Goal: a volume per atom of 7.899 Å³ for B3AsN2 (I-4m2), within 0.007 Å³, by adjusting the strain along [100] under uniaxial stress. All runs use PET-MAD-S 1.6+D3(BJ) in UPET. Runs are possible at -3, -2, -1 and 0 %, and at no settings outside this list.

Starting at 0 %, I get 7.957 Å³. At this point the result was too high. It is known that stretching a crystal usually gives it more volume, so the next run used -2 % and gave 7.855 Å³. A straight line through the last two runs reaches the target at about -1.1 %. The nearest available setting is -1 %, which gives 7.902 Å³. The value is within the tolerance, which completes the search in three runs.

I collect all of the runs in the following table, in the order in which they were made.

| strain (%) | volume per atom (Å³) |
|---|---|
| 0 | 7.957 |
| -2 | 7.855 |
| -1 | 7.902 |